Starting from 11 crystals of space group Fm-3m that contain oxygen, candidates were calculated one by one with MACE-MPA-0 in MACE to find one with a bulk modulus of 194.1 GPa, within 5.0 GPa.

The table below lists the formation energy of the candidates, taken from earlier calculations.

| candidate | formation energy (eV/atom) |
|---|---|
| BaNb2PbO6 | -2.4844 |
| Sr2SnPbO6 | -2.0475 |
| Sr2ZrPbO6 | -2.5653 |
| Sr2RuSnO6 | -2.0688 |
| YScAl2O6 | -3.1695 |
| KBa2BrO6 | -1.4310 |
| SrZr2PbO6 | -2.9479 |
| SrTi2PbO6 | -2.8763 |
| Ba2LiReO6 | -2.4726 |
| Sr2TiGeO6 | -2.8586 |
| SrHf2PbO6 | -3.1194 |

The choice of the next candidate was guided by earlier results for crystals of space group Fm-3m that contain oxygen: in these, a higher formation energy was mostly found together with a lower bulk modulus.

SrZr2PbO6 was taken as the first candidate. Its bulk modulus was 158.9 GPa. The result was below the target, and the next candidate was chosen with a lower formation energy. This was YScAl2O6 (-3.1695 eV/atom), which gave 202.4 GPa. A straight line through the last two results put the target at a formation energy of about -3.1272 eV/atom. Of the crystals left, SrHf2PbO6 came nearest (-3.1194 eV/atom), and it gave 170.5 GPa. The search ended without a match. Based on the results obtained and the rule that guided the search, the wanted crystal was expected to have a formation energy between -3.1695 eV/atom and -3.1194 eV/atom, but none of the untried candidates fell in that range. The closest result was that of YScAl2O6, at 202.4 GPa.